The volume per atom of Zr2Al3C4 (P6_3/mmc) should come to 12.15 Å³, within 0.01 Å³. The strain along [11-20] under uniaxial stress that achieves this is sought with PBE in Quantum ESPRESSO 7.5. The available settings are -2, -1, 0, +1 and +2 %, and nothing in between can be run.

Run one: 0 %, giving 12.09 Å³. The value so far is too low. Since stretching a crystal usually gives it more volume, the next setting is +1 %. It gives 12.16 Å³. This lies within the tolerance. Done in two runs. For exactly 12.15 Å³, interpolation between runs gives about +0.86 %.